## Selection of a crystal with a chosen band gap from crystals of space group R3

This search runs through 11 crystals of space group R3 to find a band gap of 1.5 eV, allowing 0.1 eV. Calculations with MS2 in VASP are done for one crystal at a time. Relaxation of the structures was done separately, with r2SCAN, before the present calculations. The mean atomic mass of each candidate is already known and is listed below.

| candidate | mean atomic mass (u) |
|---|---|
| Zr6CN3 | 60 |
| Mg2GeSnSe6 | 71 |
| Li2TaNbO6 | 38 |
| Mg2GeSnO6 | 34 |
| Mg2GeSnS6 | 43 |
| TaV2MoO6 | 47 |
| InCuSn2O6 | 51 |
| Ag6SbPSe6 | 91 |
| Sr2Al3Ge3PbH3 | 57 |
| Na2TaNbO6 | 42 |
| Ag6SbPS6 | 71 |

Among crystals of space group R3, a higher mean atomic mass has mostly gone with a smaller band gap in earlier results. The choice of candidates follows this.

For the first candidate, Sr2Al3Ge3PbH3, the calculated band gap is 0.6 eV.

This is too low, so a crystal with a lower mean atomic mass is next: TaV2MoO6, with 47 u. It gives 0.0 eV.

Contrary to the expected tendency, TaV2MoO6 lies further from the target than before. The mean atomic mass alone does not decide the outcome, and the search goes on. Since the value is too low, the search moves to a lower mean atomic mass. Mg2GeSnO6, with 34 u, gives 3.6 eV.

A linear estimate places the target at a mean atomic mass of about 42 u. Among those not yet calculated, Na2TaNbO6 comes closest with 42 u. It yields 3.0 eV.

The value lies above the target. Next comes Mg2GeSnS6, which has a higher mean atomic mass, namely 43 u, and gives 1.5 eV.

The search is complete. This crystal is the one that was looked for.